# Search over the pressure for a target density of Ni3PtSi4 (R3)

To locate the pressure giving a density of 8.46 g/cm³ (within 0.02 g/cm³) for Ni3PtSi4 (R3), a series of PET-OMAD-S calculations was run in UPET 0.3.1. The grid of settings comprised 0, 3, 6 and 12 GPa only.

A first calculation was made at 6 GPa and gave 8.60 g/cm³.

Because pressure raises the density, and the result up to that point was too high, 3 GPa was chosen next. It gave 8.47 g/cm³.

This was within the tolerance, and the search ended.